At what pressure does the lattice parameter c of AlBP2 (P-3m1) come to 12.4488 Å, within 0.0040 Å? This is answered by calculations with PBE+D3(BJ), carried out in GPAW. The data set contains runs for 0, 0.5, 1 and 1.5 GPa, and for no other settings.

The first setting tried is 0 GPa, and the result is 12.4772 Å. The current value is too high, and pressure usually shortens the lattice parameters. The search therefore moves to 0.5 GPa, which gives 12.4490 Å. This is within the tolerance, and the search ends after two runs.